Finding the biaxial strain in the (001) plane at which Y2BiO2 (I4/mmm) reaches a target volume per atom

We determine at what biaxial strain in the (001) plane the volume per atom of Y2BiO2 (I4/mmm) comes to 19.766 Å³ within a tolerance of 0.040 Å³. The calculations are carried out with PBEsol in the unnamed code. The setup permits computations at -0.75, 0, +0.75 and +1.5 %, and no further settings are included in the series.

The search opens with a run at 0 %, which gives 19.651 Å³. As the current result is too low and stretching a crystal usually gives it more volume, the search continues on the side this indicates, with +1.5 %. That run gives 20.048 Å³. A straight line through the last two runs reaches the target at about +0.43 %. The nearest available setting is +0.75 %, and there the calculation gives 19.851 Å³. No available setting meets the tolerance. The target of 19.766 Å³ lies between the results for the neighbouring settings 0 % and +0.75 %, but neither comes close enough. The closer of the two is +0.75 %, with 19.851 Å³, and a straight line between the two results reaches the target at about +0.43 %.